The goal is a mean nearest-neighbour distance of 1.7905 Å for SiC (Imm2), with a tolerance of 0.0006 Å. We vary the strain along [010] under uniaxial stress and calculate each case with SevenNet-l3i5 in SevenNet. The choice is restricted. Runs are possible at -1.5, -0.75, 0, +0.75 and +1.5 %, and not at values in between.

The search begins at -1.5 %, and this run gives 1.7808 Å. Here the result is too low. Since stretching a crystal usually moves its atoms apart, we can tell where to look rather than guess. The next run uses 0 %, and it yields 1.7872 Å. Following the straight line through the last two runs leads to about +0.77 %. So the next run is at +0.75 %, which yields 1.7903 Å. This is within the tolerance of the target, so the search ends after three runs.